A screen of crystals of space group F-43m for a chosen band gap

We sought, among 13 crystals of space group F-43m, one with a band gap of 0.85 eV, within 0.20 eV. The band gap was calculated for one candidate at a time, using r2SCAN in GPAW.

Earlier calculations provide the formation energy for every candidate, as given below.

| candidate | formation energy (eV/atom) |
|---|---|
| Ti5SiN8 | −1.4644 |
| MgAl2N2F2 | −1.9001 |
| TiNbCo4 | −0.1448 |
| MgIn2N2F2 | −1.0828 |
| NaLaCo4O8 | −1.7067 |
| Cu6BiPS8 | −0.2764 |
| SrCaHfTiO6 | −3.4619 |
| SrCaHfSnO6 | −2.9862 |
| NaSrHfNbO6 | −3.1829 |
| KNaNiF6 | −2.3958 |
| Mg2CuGe | 0.1221 |
| BaLaTiFeO6 | −3.0145 |
| SrCaZrSnO6 | −2.9674 |

The choice of the next candidate was based on earlier results for crystals of space group F-43m, in which a higher formation energy mostly accompanies a smaller band gap.

1. Starting with Mg2CuGe, we obtain a band gap of 0.00 eV.
2. With the value below the target, we turned to Cu6BiPS8, whose formation energy is lower at −0.2764 eV/atom, giving 0.00 eV.
3. Being too low, the value calls for a lower formation energy. For MgIn2N2F2, with −1.0828 eV/atom, the result is 0.00 eV.
4. Next, NaLaCo4O8 was chosen for its lower formation energy of −1.7067 eV/atom, since the previous value was too low. It yields 1.76 eV.
5. From the last two results, a straight line meets the target at a formation energy of roughly −1.3841 eV/atom. Among those left, Ti5SiN8 is nearest with −1.4644 eV/atom, and its result is 0.72 eV.

No other candidates were needed, because this crystal meets the target of 0.85 eV within the tolerance.